The goal is to find the strain along [001] under uniaxial stress that gives Zr3MoC4 (C2/m) a density of 7.04 g/cm³, within 0.01 g/cm³. Calculations with MACE-MPA-0 in MACE are used for this. The calculations can only be done at 0, +1.5, +3 and +4.5 %.

A first run is made at +1.5 %. It gives 6.98 g/cm³.

So far the result is too low. Since stretching a crystal usually lowers its density, the next setting should be 0 %. The run with 0 % gives 7.04 g/cm³.

This is within the tolerance. The search is complete.